Searching films with (110) faces for a chosen ionisation energy

Which of 10 films with (110) faces has an ionisation energy of 6.2 eV, to within 0.1 eV? We calculate the ionisation energy for one candidate at a time, using r2SCAN+rVV10 in VASP 6.6.1. The crystal structures used here had already been relaxed with r2SCAN, which is a different method. Earlier calculations provide the following values of the band gap for the candidates.

```
candidate    crystal structure              film  band gap (eV)
BN(110)            zinc blende             7.6 Å            3.0
GeO2(110)               rutile            15.6 Å            2.1
SiGe(110)          zinc blende  21.8 Å, H-capped            0.9
HgSe(110)          zinc blende            13.0 Å            0.5
BP(110)            zinc blende            14.4 Å            0.6
ZrSiO4(110)           I4_1/amd             9.4 Å            4.7
ZnS(110)           zinc blende             9.5 Å            2.9
GaInS3(110)               C2/m            11.0 Å            0.5
LaVO4(110)            I4_1/amd            10.5 Å            3.2
Mg2SeS(110)             P4/mmm            13.3 Å            2.9
```

We can use earlier results for films with (110) faces here: those with a larger band gap mostly have a higher ionisation energy, so this guides the choice.

1. We start with BN(110), whose ionisation energy comes out as 6.8 eV.
2. The result is above the target, so the next candidate should have a smaller band gap. We choose ZnS(110), with 2.9 eV, and get 6.3 eV.

This lies within the tolerance, so we have found our crystal after two runs.